**Finding the share of Ni replaced by Pd that gives Ni3C (R-3c) a chosen density of states near the Fermi level**

At which share of Ni replaced by Pd does the density of states near the Fermi level of Ni3C (R-3c) come to 0.395 states/eV per atom, within 0.009 states/eV per atom? The following runs with r2SCAN in VASP 6.6.1 settle this. Calculations are available only at the following settings: 0, 16.7, 50, 83.3 and 100 %.

The first run, at 50 %, gives 0.484 states/eV per atom. This is above the target, and one run does not show which way to go, so a second run is made at 16.7 %. It gives 0.550 states/eV per atom. A straight line through the last two runs reaches the target at about 95 %. The nearest setting available is 100 %, which gives 0.390 states/eV per atom. That is close enough to 0.395 states/eV per atom to fall within the tolerance, and the search stops after three runs.

All runs described so far are summarized below, listed in the order they were performed.

```
share replaced (%)  DOS within 0.4 eV of the Fermi level (states/eV per atom)
50                                                                      0.484
16.7                                                                    0.550
100                                                                     0.390
```